Using PET-OMAD-S in UPET, we calculate the bulk modulus of 9 crystals that contain aluminium one after another until one reaches 140.83 GPa within 3.00 GPa.

Earlier calculations report the volume per atom of all candidates, and the table below summarises these values.

| candidate | volume per atom (Å³) |
|---|---|
| BaAlGe (P-6m2) | 27.53 |
| Y3Al2InN6 (P3m1) | 14.95 |
| YAl2In2N5 (I-4m2) | 13.72 |
| Al3InP4 (Pm) | 21.60 |
| La2AlSi (Amm2) | 26.52 |
| Al4AsP3 (P-4m2) | 21.04 |
| Al3Cu4 (C2/m) | 12.81 |
| AlGa6Sb2As5 (Cm) | 24.30 |
| Al3Ga2AsN4 (R3m) | 12.69 |

The choice follows a trend from earlier results for crystals that contain aluminium: those with a larger volume per atom mostly show a lower bulk modulus.

Starting with Al3InP4, we find a bulk modulus of 77.44 GPa. Since the result is too low, the next candidate has a smaller volume per atom. For Al3Ga2AsN4 (12.69 Å³), we obtain 142.35 GPa. This crystal is the one sought, and the search ends.